## Finding the biaxial strain in the (10-10) plane that gives SiGe3 (R3m) a chosen density

The question now is at which biaxial strain in the (10-10) plane the density of SiGe3 (R3m) reaches 4.459 g/cm³, to within 0.008 g/cm³. I answer it with GFN1-xTB calculations in tblite. I can only run the calculation at -3, -2, -1 and 0 %, so I will restrict the search to these settings.

I begin at -1 %, which gives 4.356 g/cm³. So far the result is too low, and I know that stretching a crystal usually lowers its density. That points me to -2 %. It gives 4.409 g/cm³. From a straight line through the two latest points I estimate about -2.9 %. So I run at -3 %, the nearest setting available, and find 4.460 g/cm³. This is close enough to the target of 4.459 g/cm³, and the search ends after three runs.